Finding the biaxial strain in the (001) plane at which HfNiGe (half-Heusler) reaches a target mean nearest-neighbour distance

The question: at which biaxial strain in the (001) plane does the mean nearest-neighbour distance of HfNiGe (half-Heusler) reach 2.5061 Å, within 0.0020 Å? We answer it with PBEsol calculations in GPAW. The setting is limited to a fixed set. It can take -2, -1, 0, +1 and +2 %, and nothing in between.

The search begins at 0 %, where the value is 2.5101 Å. So far the value is too high. Physics helps here: stretching a crystal usually moves its atoms apart. The next run therefore uses -2 % and gives 2.4903 Å. The runs at -2 % and 0 % lie on opposite sides of the target. A setting between them, -1 %, gives 2.4999 Å. We stop here with no setting found. The results for -1 % and 0 % lie on either side of 2.5061 Å, and no setting lies between them. Both miss the tolerance. The closest result is 2.5101 Å, from 0 %. The target would be reached at about -0.4 % on a straight line.